To find the biaxial strain in the (001) plane that brings the minimum direct gap of Zr3GeO8 (I-42m) to 4.251 eV (tolerance 0.020 eV), we ran a series of PBE calculations in VASP. Within this study, runs can be made at -1.6, -0.8, 0, +0.8 and +1.6 % and at no other setting.

We started at -1.6 %, which gives 4.347 eV.

-0.8 % was tried next, because the first run, made at the end of the range of settings, gave a value that was too high and left candidates on one side only. It gave 4.260 eV.

No further settings were tried, as this value falls within the tolerance. The search thus required two runs.